This section searches 13 point defects in crystals that contain oxygen for one whose change in volume per atom is 5.02 %, within 0.20 %. Each candidate is calculated in turn with CHGNet 0.3.0 in the chgnet package.

Earlier calculations provide the distance to the site's neighbours for every candidate, as listed in the table.

```json
[
  {"candidate": "Li7TaO6", "crystal structure": "R3", "defect": "16.7% N", "mean distance to neighbours (Å)": 2.09},
  {"candidate": "SrZrO3", "crystal structure": "cubic perovskite", "defect": "4.17% N", "mean distance to neighbours (Å)": 2.08},
  {"candidate": "LiSn2BiO6", "crystal structure": "R3", "defect": "Pb-doped, cell of 40 atoms", "mean distance to neighbours (Å)": 2.37},
  {"candidate": "Sc2Si2O7", "crystal structure": "C2/m", "defect": "25% Mg", "mean distance to neighbours (Å)": 2.15},
  {"candidate": "Li2HfWO6", "crystal structure": "R3", "defect": "Nb-doped, cell of 40 atoms", "mean distance to neighbours (Å)": 2.04},
  {"candidate": "ZrTiPb2O6", "crystal structure": "P4mm", "defect": "8.33% Cl", "mean distance to neighbours (Å)": 2.56},
  {"candidate": "Li2NbSbO6", "crystal structure": "R3", "defect": "Pb-doped, cell of 40 atoms", "mean distance to neighbours (Å)": 2.54},
  {"candidate": "TiVO3", "crystal structure": "R3c", "defect": "25% Pb", "mean distance to neighbours (Å)": 2.53},
  {"candidate": "TaNbO5", "crystal structure": "Pmn2_1", "defect": "10% N", "mean distance to neighbours (Å)": 2.01},
  {"candidate": "NiAg2O2", "crystal structure": "R-3m", "defect": "25% N", "mean distance to neighbours (Å)": 1.94},
  {"candidate": "SnSiO4", "crystal structure": "P2_1", "defect": "Ga-doped, cell of 24 atoms", "mean distance to neighbours (Å)": 2.10},
  {"candidate": "MgCdSn2O6", "crystal structure": "R3", "defect": "Sb-doped, cell of 40 atoms", "mean distance to neighbours (Å)": 2.04},
  {"candidate": "SrCuO2", "crystal structure": "P4/mmm", "defect": "Ag-doped, cell of 32 atoms", "mean distance to neighbours (Å)": 2.14}
]
```

In earlier results for point defects in crystals that contain oxygen, a larger change in volume per atom is mostly found together with a larger distance to the site's neighbours. This helps in picking the next candidate. The search starts with Ag-doped SrCuO2, which gives a change in volume per atom of 1.59 %. With the value too low, a candidate with a larger distance to the site's neighbours follows. Sc2Si2O7 with 25% Mg, whose distance to the site's neighbours is 2.15 Å, gives -0.47 %. With Sc2Si2O7 with 25% Mg, the result moved in the wrong direction, so the distance to the site's neighbours does not fully determine the outcome. The search continues from here. With the value too low, a candidate with a larger distance to the site's neighbours follows. TiVO3 with 25% Pb, whose distance to the site's neighbours is 2.53 Å, gives 5.13 %. This crystal is the one that was looked for, and the search ends after three runs.